Reaching a target density in AlBAs2 (P-4m2) by varying the biaxial strain in the (001) plane

We want the biaxial strain in the (001) plane at which AlBAs2 (P-4m2) has a density of 4.37 g/cm³. A deviation of up to 0.01 g/cm³ is acceptable. The calculations use PET-OMAD-S in UPET. Runs are available only at -1, 0, +1 and +2 %.

We begin at 0 %. The result is 4.32 g/cm³. At this point the value is too low. A known fact helps here: stretching a crystal usually lowers its density. It points the search toward -1 %. The value for -1 % is 4.37 g/cm³. The target was 4.37 g/cm³. This result lies within the tolerance, so we stop after two runs.